Finding a crystal with a wanted volume per atom among crystals of three elements

There are 11 crystals of three elements to choose from, and the one wanted has a volume per atom of 8.85 Å³, to within 0.50 Å³. Its volume per atom is found by calculations with revTPSS in VASP 6.6.1, done for one candidate after another. The following table gives the mean atomic mass of all candidates, which is known beforehand.

| candidate | mean atomic mass (u) |
|---|---|
| LaNbO4 (P-4m2) | 49 |
| Pb3Te2Se (P-3m1) | 159 |
| AlCu2Pt (P2/m) | 87 |
| HfSnO4 (I4_1/a) | 60 |
| LiTiSe2 (P-3m1) | 53 |
| PbZrO3 (cubic perovskite) | 69 |
| ZrPtGe2 (Pmc2_1) | 108 |
| FeHO2 (C2/c) | 22 |
| Cd2SeS (P4/mmm) | 84 |
| Ag3AsO4 (P-43n) | 58 |
| TaSi3Ge4 (P-43m) | 69 |

Among crystals of three elements, a higher mean atomic mass has mostly been found together with a larger volume per atom in earlier results, so this helped decide which candidate to try next.

The first calculation is for TaSi3Ge4 and gives 22.70 Å³. This is too high, so the next candidate has a lower mean atomic mass: FeHO2, with 22 u. It gives 9.03 Å³. With this value inside the tolerance, this crystal is the one that was looked for.